# Finding the biaxial strain in the (001) plane that gives AlGa2As2N (I-4m2) the wanted density

To find the biaxial strain in the (001) plane that brings the density of AlGa2As2N (I-4m2) to 4.876 g/cm³, within a tolerance of 0.007 g/cm³, a sequence of PBEsol calculations was run with VASP 6.6.1. Calculations are available only at -1, 0, +1 and +2 %, so the answer has to be drawn from these settings.

The opening run is made at 0 % and returns 4.966 g/cm³. The result so far was too high, and since stretching a crystal usually lowers its density, the next run used +1 %, which gave 4.920 g/cm³.

A linear estimate based on the two latest runs gives roughly +2.0 %, and the calculation at the closest available setting, +2 %, returns 4.878 g/cm³. Since this meets the target of 4.876 g/cm³ within the tolerance, the search ended here, having required three runs in all.

For reference, the table below lists every run discussed so far, arranged in the sequence in which it was performed.

```
strain (%),density (g/cm³)
0,4.966
1,4.920
2,4.878
```